At which biaxial strain in the (0001) plane does the volume per atom of SiC (P3m1) come to 10.789 Å³, within a tolerance of 0.030 Å³? Calculations with PBE, carried out in VASP, are used to answer this. Runs were possible at -1.5, -0.75, 0, +0.75 and +1.5 % only, and the discussion below is confined to these settings.

At 0 %, the initial calculation yields a value of 10.498 Å³. At +0.75 %, the calculation gives 10.641 Å³. This setting was selected because the preceding value was too low and because stretching a crystal usually gives it more volume. From the last two runs, a linear estimate gives about +1.53 %. Of the available settings, +1.5 % lies closest, and it yields 10.786 Å³. The result agrees with the target of 10.789 Å³ to within the tolerance, so no further runs are required.